**Target Debye temperature across crystals that contain tellurium**

One at a time, 8 crystals that contain tellurium are calculated with PET-OMAD-S in UPET until one reaches a Debye temperature of 195.77 K, within 5.00 K.

Known mean atomic masses of the candidates:

```
candidate           mean atomic mass (u)
GaCuTeSe (Cc)                       85.0
Cd2TeS (Cm)                         96.1
Mg2AlAgTe4 (I-42m)                  86.7
Hg3Te2S (P3m1)                     148.2
K4PbTe3 (I4/mcm)                    93.3
Hg4TeSe2S (P3m1)                   140.0
Be2TeSe (I-42d)                     56.1
Ca4Te3Se (Pm-3m)                    77.8
```

The choice draws on earlier results for crystals that contain tellurium: there, a higher mean atomic mass usually comes with a lower Debye temperature. The first candidate is K4PbTe3, with a Debye temperature of 134.69 K. Since the result lies below the target, Ca4Te3Se comes next, with a lower mean atomic mass of 77.8 u. Its value is 261.49 K. The last two results, joined by a straight line, place the target at a mean atomic mass of about 85.8 u. GaCuTeSe, at 85.0 u, is nearest and gives 235.99 K. Since the result lies above the target, Mg2AlAgTe4 comes next, with a higher mean atomic mass of 86.7 u. Its value is 188.81 K. The search closes here. From the results and the rule used to pick candidates, the wanted mean atomic mass lies between 85.0 u and 86.7 u, and none of the untried crystals has a value in that range. Closest so far: Mg2AlAgTe4, with 188.81 K.